### Search among crystals that contain sulfur for a target Fermi velocity

Candidates: 9 crystals that contain sulfur. Target: a Fermi velocity of 4.2 ×10⁵ m/s, within 0.2 ×10⁵ m/s. Method PBE, code GPAW 26.7.0, one candidate per run. The following table gives the known mean atomic mass of every candidate.

<table>
<tr><th>candidate</th><th>structure</th><th>mean atomic mass (u)</th></tr>
<tr><td>VMoS2</td><td>P-3m1</td><td>52.75</td></tr>
<tr><td>In2SN</td><td>R-3m</td><td>68.93</td></tr>
<tr><td>HgSnTeS</td><td>P4/mmm</td><td>119.74</td></tr>
<tr><td>Cu2SeS</td><td>P-6m2</td><td>59.53</td></tr>
<tr><td>MgCuSeS</td><td>P3m1</td><td>49.72</td></tr>
<tr><td>ZnPbS2</td><td>P4/mmm</td><td>84.17</td></tr>
<tr><td>In2TeS</td><td>R-3m</td><td>97.32</td></tr>
<tr><td>NaVS2</td><td>R3m</td><td>34.51</td></tr>
<tr><td>AuSbS2</td><td>C2/m</td><td>95.71</td></tr>
</table>

Earlier results for crystals that contain sulfur show that those with a higher mean atomic mass mostly have a higher Fermi velocity. This guides the choice. Starting with AuSbS2 gives a Fermi velocity of 7.7 ×10⁵ m/s. To bring the value down, Cu2SeS is taken next, with a lower mean atomic mass of 59.53 u. It gives 4.4 ×10⁵ m/s. This crystal meets the criterion, so no further candidates are checked.